The task is to find which of 9 crystals of three elements has a shear modulus of 161.4 GPa, within 4.0 GPa. The shear modulus is calculated for one candidate at a time with r2SCAN in the unnamed code. Values of mean nearest-neighbour distance for each candidate, from earlier calculations, are listed below.

| candidate | mean nearest-neighbour distance (Å) |
|---|---|
| TaNb2C3 (P-6m2) | 2.267 |
| ZnSiP2 (I-42d) | 2.282 |
| ZrVC2 (P4/mmm) | 2.205 |
| Sc2AlN3 (Immm) | 2.129 |
| WMo3O12 (Im-3m) | 1.895 |
| ZrIrP2 (P4/nmm) | 2.556 |
| LiMgSb (P4/nmm) | 2.818 |
| Zr3AlN (Cmcm) | 2.395 |
| TiTaSi2 (R-3m) | 2.545 |

Earlier results show that shear moduli of crystals of three elements mostly fall as their mean nearest-neighbour distances rise. The choice of candidates follows this.

ZnSiP2 is calculated first and gives 59.9 GPa. Since the value is below the target, Sc2AlN3 is chosen next for its smaller mean nearest-neighbour distance of 2.129 Å. It yields 163.1 GPa. The crystal therefore matches the target, and no further candidates are needed.